Which of 12 crystals of two elements reaches a maximum zone-centre phonon frequency without LO shift of 283.26 cm⁻¹, within 20.00 cm⁻¹? We compute candidates one by one using PET-OMAD-S in UPET 0.3.1.

The table lists the mean nearest-neighbour distance of every candidate, taken from earlier calculations.

\begin{tabular}{lrr}
\hline
candidate & structure & mean nearest-neighbour distance (Å) \\
\hline
Ga4Cl7 & R-3m & 2.402 \\
LiPt2 & cubic Laves & 2.746 \\
LaCl3 & P6\_3/m & 2.959 \\
Sn3N4 & P31c & 2.030 \\
VCr & CsCl type & 2.490 \\
MgN2 & I4/mmm & 1.563 \\
SiGe5 & Imm2 & 2.417 \\
Si5Sn3 & Pm & 2.436 \\
TiSi & NiAs type & 2.637 \\
NbGe2 & I4/mmm & 2.747 \\
LiAu3 & Cu3Au type & 2.815 \\
Ta8W & I4/mmm & 2.794 \\
\hline
\end{tabular}

Earlier results for crystals of two elements show that those with a larger mean nearest-neighbour distance mostly have a lower maximum zone-centre phonon frequency without LO shift. This guides the choice of candidates. The calculation for SiGe5, our first pick, gives 379.06 cm⁻¹. Since the value is too high, we try VCr, which has a larger mean nearest-neighbour distance (2.490 Å). Result: 321.54 cm⁻¹. That is too high, so we move to a crystal with a larger mean nearest-neighbour distance: TiSi, at 2.637 Å. It gives 443.93 cm⁻¹. The result for TiSi moves away from the target, against the rule of thumb. So the mean nearest-neighbour distance is not all that counts, and we continue. We need a lower value and turn to LiAu3, with a larger mean nearest-neighbour distance of 2.815 Å. It returns 288.46 cm⁻¹. This crystal is the one the search looks for, so it stops here.